Among 10 films with (100) faces, we look for one whose electron affinity equals 2.8 eV, within 0.1 eV, calculating one candidate after another with SCAN in VASP. Before these calculations, we relax all crystal structures with PBE. For each candidate, earlier calculations supply the band gap, shown in the table that follows.

\begin{tabular}{lrrr}
\hline
candidate & crystal structure & film & band gap (eV) \\
\hline
In6BiSb2AsP2(100) & – & 9 Å, Bi at the surface & 0.3 \\
SnSiO4(100) & P-42\_1m & 9.1 Å & 2.3 \\
CaMgH4(100) & P2\_1/m & 5.8 Å & 3.2 \\
CsCSN(100) & – & 8 Å, S at the surface & 4.6 \\
BaBrCl(100) & P4/nmm & 7.4 Å & 5.3 \\
SiGe2(100) & I-4m2 & 8.0 Å, H-capped & 1.4 \\
GeO2(100) & rutile & 20.1 Å & 2.0 \\
AlB2N3(100) & I-4m2 & 8.2 Å & 1.9 \\
AlGa2Sb2As(100) & Imm2 & 8.6 Å & 0.6 \\
SiO2(100) & rutile & 16.9 Å & 5.3 \\
\hline
\end{tabular}

Among films with (100) faces, a larger band gap mostly goes with a smaller electron affinity, according to earlier results. The search uses this to choose among the candidates.

1. First, we calculate SnSiO4(100) and obtain 5.5 eV.
2. Too high, so we turn to BaBrCl(100), whose band gap of 5.3 eV is larger. It gives 2.2 eV.
3. A linear estimate from the last two results points to a band gap near 4.8 eV. The closest remaining candidate is CsCSN(100), at 4.6 eV, and it yields 1.0 eV.
4. The result for CsCSN(100) moves away from the target, against the rule of thumb, so the band gap does not decide the outcome alone. The search continues. To bring the result up toward the target, we choose a smaller band gap: CaMgH4(100) with 3.2 eV, giving 2.8 eV.

The search therefore ends with this crystal as the one sought.